Target: a band gap of 4.32 eV, within 0.20 eV. The candidates are 16 crystals that contain germanium. We run r2SCAN calculations in VASP 6.6.1, one crystal after another.

The table below shows the mean nearest-neighbour distance for each candidate. These values come from earlier calculations.

```
candidate      structure  mean nearest-neighbour distance (Å)
Ge2SnSe3          P4/mmm                                 2.82
Cu3AgGe2S6            P1                                 2.26
Si5Ge7              P3m1                                 2.40
Sc2HfGeO7             Cm                                 1.88
MgGeAs2            I-42d                                 2.48
V2Mo2Si5Ge3         Amm2                                 2.58
Si3Ge3N8            P31c                                 1.76
CoPtSiGe            P2_1                                 2.38
Hf3Si6Ge3N16          P1                                 1.77
BaGeO3        P2_12_12_1                                 1.93
MgHgGe2As4           I-4                                 2.49
ZnCu2GeTeSe3          P1                                 2.43
BaGe3               R-3m                                 2.87
ZrTiGe2O6           P4mm                                 1.98
Cu2GeSe3            Imm2                                 2.39
Ge5Sn2C              R3m                                 2.35
```

The choice is guided by earlier results for crystals that contain germanium. They show that a larger mean nearest-neighbour distance mostly comes with a smaller band gap.

The search begins with Cu3AgGe2S6, which gives 0.00 eV. The value falls short. Si3Ge3N8 has a smaller mean nearest-neighbour distance, namely 1.76 Å. We calculate it and get 4.12 eV. This crystal matches the target within the tolerance. The search is done.